The aim here is to find the pressure at which MgAg (CsCl type) has a mean nearest-neighbour distance of 2.830 Å, to within 0.005 Å. The runs were done with PBEsol in VASP. Calculations are available only at the following settings: 0, 2, 4, 6 and 8 GPa.

The search begins at 8 GPa, which gives 2.758 Å. The value so far is too low. Since pressure usually brings the atoms closer together, the next setting to try is 6 GPa, which gives 2.776 Å. A straight line through the last two runs reaches the target at about 0.0 GPa. The nearest available setting is 0 GPa, which gives 2.841 Å.

With the target bracketed by 0 GPa and 6 GPa, the next setting is 4 GPa, between them. The result is 2.795 Å. The results at 0 GPa and 4 GPa fall on either side of the target. A run at 2 GPa, in between, gives 2.817 Å. Here the available settings are simply too coarse. The target of 2.830 Å falls between neighbouring settings 0 GPa and 2 GPa, and neither result is within the tolerance. Interpolating in a straight line gives about 0.9 GPa. The closest actual result is 2.841 Å, for 0 GPa.